To locate the strain along [100] under uniaxial stress that brings the volume per atom of Zn2Hg2SeS3 (Pmm2) to 23.34 Å³ (tolerance 0.01 Å³), we carried out a series of SevenNet-l3i5+D3(BJ) calculations with SevenNet. Calculations are available only at the following settings: -1.6, -0.8, 0, +0.8 and +1.6 %.

An initial calculation at -0.8 % yields 23.23 Å³. It is known that stretching a crystal usually gives it more volume. As the value so far was too low, the search moved to 0 %, where the result was 23.28 Å³.

Drawing a straight line through the two most recent runs gives an estimate of about +0.96 %. The nearest setting available is +0.8 %, which yields 23.34 Å³. With 23.34 Å³ at +0.8 %, the target of 23.34 Å³ is reached after three runs.